Identification of a crystal with a given minimum direct gap among crystals of space group R3m that contain sulfur

The question is which of 11 crystals of space group R3m that contain sulfur has a minimum direct gap of 0.53 eV, within 0.06 eV. The minimum direct gap is calculated for one candidate at a time with LDA in CP2K 2026.2.

From earlier calculations, the volume per atom of the candidates is as follows.

```json
[
  {"candidate": "MoSeS", "volume per atom (Å³)": 18.1},
  {"candidate": "Zn4HgSe2S3", "volume per atom (Å³)": 21.0},
  {"candidate": "Cd5Te4S", "volume per atom (Å³)": 31.6},
  {"candidate": "MgZn3S4", "volume per atom (Å³)": 19.6},
  {"candidate": "Sb2TeSeS", "volume per atom (Å³)": 26.3},
  {"candidate": "Zn3CdHgS5", "volume per atom (Å³)": 20.9},
  {"candidate": "Bi2Sb2Te3S3", "volume per atom (Å³)": 27.7},
  {"candidate": "Zn5Se4S", "volume per atom (Å³)": 21.2},
  {"candidate": "In4TeSe2S", "volume per atom (Å³)": 28.7},
  {"candidate": "Ga4TeSe2S", "volume per atom (Å³)": 24.2},
  {"candidate": "SbAsTe2S", "volume per atom (Å³)": 26.4}
]
```

In earlier results for crystals of space group R3m that contain sulfur, the volume per atom and the minimum direct gap mostly move in opposite directions, a larger volume per atom corresponding to a smaller minimum direct gap. This trend directs the search. Bi2Sb2Te3S3 is calculated first and gives 0.36 eV. This is too low, so a crystal with a smaller volume per atom is taken next: SbAsTe2S, with a volume per atom of 26.4 Å³. It gives 0.36 eV. Too low a result calls for a smaller volume per atom. The candidate Sb2TeSeS, at 26.3 Å³, gives 0.25 eV. The result for Sb2TeSeS moved away from the target, contrary to the rule of thumb, so the volume per atom alone does not determine the outcome. The search continues. Being below the target, the result points to a crystal with a smaller volume per atom. For Ga4TeSe2S, with 24.2 Å³, the calculation gives 0.55 eV. The crystal thus meets the target of 0.53 eV, and no further candidate is examined.